Goal: one of 14 crystals of space group P-3m1 with a net spin moment per atom of 0.268 μB, within 0.040 μB. Candidates are calculated singly with PBEsol in the unnamed code.

Earlier calculations provide the density of states near the Fermi level for all candidates, as follows.

| candidate | DOS within 0.2 eV of the Fermi level (states/eV per atom) |
|---|---|
| Sr2ReGeO6 | 0.2 |
| K2RhF6 | 0.8 |
| CdCu2SnO4 | 0.4 |
| Fe2Si | 0.6 |
| Ba2TiMnSe6 | 0.3 |
| Pr2SeO2 | 2.6 |
| KPrH2 | 1.9 |
| LaYFe2O6 | 0.5 |
| MnFe2 | 1.2 |
| Hf2VO6 | 0.3 |
| CrFe2 | 1.0 |
| Sr2CrGeO6 | 0.5 |
| LiTiTe2 | 0.6 |
| KErH2 | 1.7 |

I choose the next candidate using a trend seen earlier for crystals of space group P-3m1: where the density of states near the Fermi level is higher, the net spin moment per atom is mostly larger as well. The search begins with KPrH2. Its net spin moment per atom is 0.644 μB. The result is above the target. Next is MnFe2, with a lower density of states near the Fermi level of 1.2 states/eV per atom, which gives 1.665 μB. The rule of thumb fails for MnFe2: its result is further from the target. So the density of states near the Fermi level does not settle it, and I keep searching. To bring the value down, Sr2ReGeO6 is next, as its density of states near the Fermi level is lower (0.2 states/eV per atom). The result is 0.267 μB. The result lies within the tolerance, so this crystal is the one sought.